Control of the elastic constant C33 of Al3InO6 (R3) by way of the share of Al replaced by Ga

The aim is to find the share of Al replaced by Ga at which Al3InO6 (R3) has an elastic constant C33 of 306 GPa, to within 3 GPa. Each run uses SevenNet-l3i5 in SevenNet 0.13.0. Runs can be performed at 0, 33.3, 66.7 and 100 % and at no other settings.

At 0 %, the starting point, the result is 333 GPa. A value too high at the extreme setting leaves settings on one side only. Of these, 66.7 % comes next. Its result is 294 GPa.

By a linear estimate from the two most recent runs, the target lies at about 46 %. At 33.3 %, the nearest available setting, the result is 306 GPa. The search ends here, after three runs. The result is within the tolerance.